In this exercise, the volume per atom of 11 crystals of space group F222 is calculated one at a time with PBE in GPAW until one comes within 0.100 Å³ of 17.131 Å³. For every candidate, the mean atomic mass is already available:

| candidate | mean atomic mass (u) |
|---|---|
| ScVSi4 | 35 |
| VNiSi2Ge2 | 52 |
| TiNbSi4 | 42 |
| HfTaSi4 | 79 |
| TiAl4W | 57 |
| ZnCdSb4 | 111 |
| HfNbGe4 | 94 |
| TaNiSi2Ge2 | 74 |
| TiVSi4 | 35 |
| TiTaSi4 | 57 |
| TaNbSi4 | 64 |

For crystals of space group F222, the mean atomic mass and the volume per atom mostly rise together in earlier results, with a higher mean atomic mass going with a larger volume per atom. The choice below follows this.

The first candidate is HfTaSi4, with a volume per atom of 15.426 Å³.

With the value below the target, HfNbGe4 is chosen for its higher mean atomic mass of 94 u. It yields 17.165 Å³.

This crystal matches the target of 17.131 Å³ within the tolerance, so it is the one we were looking for.